# The minimum direct gap across crystals with the wurtzite structure and the search for a chosen value

The question addressed here is which of 8 crystals with the wurtzite structure has a minimum direct gap of 2.75 eV, within 0.20 eV. The minimum direct gap is calculated with PBE+D3(BJ) in ABINIT for one candidate at a time.

The search can draw on the mean atomic mass, known for every candidate and set out in the table below.

| candidate | mean atomic mass (u) |
|---|---|
| BeSe | 44 |
| BP | 21 |
| CuI | 95 |
| BeS | 21 |
| ZnTe | 96 |
| ZnO | 41 |
| BeO | 13 |
| BeTe | 68 |

For crystals with the wurtzite structure, earlier results indicate that a higher mean atomic mass mostly comes with a smaller minimum direct gap. This relation is used to direct the search. The first candidate is BeSe, and its minimum direct gap is calculated to be 4.09 eV. With the value too high, the next choice is BeTe, which has a higher mean atomic mass of 68 u and gives 2.86 eV. This crystal is therefore the one that was sought, and the search ends here.